# Finding the biaxial strain in the (110) plane that gives GeC (zinc blende) the electronic permittivity I want

The question is at which biaxial strain in the (110) plane the electronic permittivity of GeC (zinc blende) reaches 7.873, within 0.010, and PBEsol calculations in VASP 6.6.1 are used to find it. Runs are only possible at -2.25, -1.5, -0.75 and 0 %, so the answer has to come from one of those settings.

Starting at 0 %, the calculation yields 7.956. The first run used the setting at the very end of the range, and its result was too high, so the search continued with the settings on the only side left, beginning with -0.75 %. It gave 7.875. The result is within the tolerance, which ends the search after two runs.